Task: find which of 12 crystals of three elements has a density of 7.1 g/cm³, within 0.2 g/cm³. The density is calculated for one candidate at a time with PBE+D3(BJ) in VASP.

Known mean atomic mass for all candidates:

```
candidate  structure  mean atomic mass (u)
Sb4Se3S3      Pmc2_1                  82.0
B2SbAs3        P-6m2                  61.4
AlHO2           Pmmn                  15.0
LiMgAs        P4/nmm                  35.4
WMoTe4          C2/m                 131.7
Zn2NCl          P3m1                  45.1
ReWSe4        P2_1/m                 114.3
AgSO3         P2_1/m                  37.6
SnSeS           Imm2                  76.6
MoTeSe          P3m1                 100.8
ZrHfO4          C2/m                  55.6
ZrHf3Se8        C2/m                 104.9
```

In earlier results on crystals of three elements, mean atomic masses and densities mostly rise together, a higher mean atomic mass going with a higher density. The search relies on this. The first candidate is SnSeS, with a density of 5.5 g/cm³. To raise the result, ZrHf3Se8 is tried, with a higher mean atomic mass of 104.9 u. It gives 7.2 g/cm³. This crystal is the one sought, and the search ends.